Finding the share of Ga replaced by B that gives GaP (wurtzite) a chosen mean nearest-neighbour distance

Here the share of Ga replaced by B serves as the setting to be tuned. The goal is a mean nearest-neighbour distance of 2.070 Å for GaP (wurtzite), within 0.010 Å, as calculated with PET-MAD-S 1.6 in UPET 0.3.1. The search is restricted to 0, 33.3, 50, 83.3 and 100 %, since runs are possible at these settings alone.

A first calculation is made at 0 %. It yields 2.358 Å.

The first run was made at an extreme setting. Its result was too high. This left only the settings on one side as candidates. The next choice was 33.3 %, which gave 2.107 Å.

The change was in the right direction but insufficient. The search continues at 83.3 %, which yields 2.000 Å.

A straight line through the last two runs reaches the target at about 51 %. The nearest available setting is 50 %, which gives 2.072 Å.

The result meets the target of 2.070 Å within the tolerance. No further run is needed, and the search ends after four runs.